For NiGe (Pnma), the mean nearest-neighbour distance should come to 2.328 Å, within 0.001 Å, and the task is to find the strain along [100] under uniaxial stress that does this. Calculations are made with PBEsol in GPAW. For reference, the settings that can be run are -0.8, 0, +0.8 and +1.6 %. Values in between cannot be computed directly.

The first run, at 0 %, gives 2.325 Å. The value so far is too low. Since stretching a crystal usually moves its atoms apart, the next run moves to +1.6 %, which gives 2.330 Å. The straight line through the two latest points crosses the target at roughly +0.96 %. At +0.8 %, the nearest setting, the value is 2.328 Å. With this result inside the tolerance, the search is complete after three runs.